Search over 14 crystals that contain oxygen for a mean nearest-neighbour distance of 1.925 Å within 0.010 Å. Method: PBE in CP2K, one candidate per run.

Candidates with their known mean atomic mass:

```
candidate	mean atomic mass (u)
Nb4P2O (P-6m2)	64
Li2Ta2PbO7 (I4/mmm)	58
ZnGeO3 (R3c)	37
Sr3HfTiSnO9 (Amm2)	50
LaAlO3 (Imma)	43
ZnCdO2 (R3m)	52
VO2 (rutile)	28
Li2TaNbO6 (P4/mmm)	38
ZnSnO2 (Cm)	54
YAlO3 (R-3)	33
ZrNb3O8 (C222)	41
KLaZr2O6 (Amm2)	46
MgHfB2O6 (R-3)	32
Li4YSbO6 (C2)	28
```

Among crystals that contain oxygen, a higher mean atomic mass has mostly gone with a larger mean nearest-neighbour distance in earlier results, and the choice follows this.

The first run, for Nb4P2O, gives 2.286 Å.

The result is too high. ZrNb3O8, with the lower mean atomic mass of 41 u, follows and gives 2.036 Å.

A straight line through the last two results puts the target at a mean atomic mass of about 31 u. Nearest among those left is MgHfB2O6 (32 u), which gives 1.539 Å.

The last two results, joined by a straight line, point to a mean atomic mass near 39 u. Li2TaNbO6, at 38 u, comes nearest and gives 2.126 Å.

Linear estimate from the last two results: mean atomic mass about 36 u. Closest remaining: ZnGeO3 at 37 u, result 1.922 Å.

The result meets 1.925 Å within the tolerance, and this crystal is the one looked for.